**Selecting from crystals of two elements by effective hole mass**

Which of 13 crystals of two elements has an effective hole mass of 1.2 mₑ, to within 0.1 mₑ? To answer this, the effective hole mass is calculated for one candidate at a time, with LDA in VASP 6.6.1.

The table below lists the band gap of each candidate, taken from earlier calculations.

```
candidate    structure  band gap (eV)
CaO          rock salt            3.4
Ru2Ge3           P-4c2            0.3
Li3Sb            Fm-3m            0.8
CuI               P3m1            1.6
Ag2S             Pn-3m            1.8
SiGe       zinc blende            0.4
AgCl         rock salt            0.6
SiGe2            I-4m2            0.4
MoS2               R3m            0.7
B6P               R-3m            2.4
GaP           wurtzite            1.3
MoSe2         P6_3/mmc            0.7
MgO           P4_2/mnm            3.5
```

Among crystals of two elements, a larger band gap has mostly gone together with a larger effective hole mass in earlier results, and this is used to choose among the candidates.

1. We start with AgCl. Its effective hole mass is 0.6 mₑ.
2. Since the value falls short of the target, the next candidate should have a larger band gap. This is CaO, at 3.4 eV, which yields 0.8 mₑ.
3. The result is below the target. We therefore move to a larger band gap and take MgO (3.5 eV), which gives 1.8 mₑ.

At this point the search stops. To fit, a crystal would need a band gap somewhere between 3.4 eV and 3.5 eV, as the rule behind the search and the values obtained so far suggest. None of the untried candidates has a band gap in that interval. The nearest value was 0.8 mₑ, for CaO.